### Determination of the biaxial strain in the (0001) plane that gives Li2NbBiO6 (R-3) the required density

The aim is to find the biaxial strain in the (0001) plane at which the density of Li2NbBiO6 (R-3) reaches 5.93 g/cm³, within 0.01 g/cm³. This is determined by calculations with PET-OMat-S+D3(BJ) in UPET. Calculations are available only at the following settings: 0, +0.8, +1.6 and +2.4 %.

At 0 %, the starting point, the calculation returns 5.98 g/cm³. At this stage the result is too high. It is known that stretching a crystal usually lowers its density. The search therefore moves to +1.6 %, where the calculated value is 5.89 g/cm³.

On a linear estimate from the last two runs, the target lies near +0.89 %. The closest setting available is +0.8 %, and the result there is 5.93 g/cm³. This result is within the tolerance, and the search ends after three runs.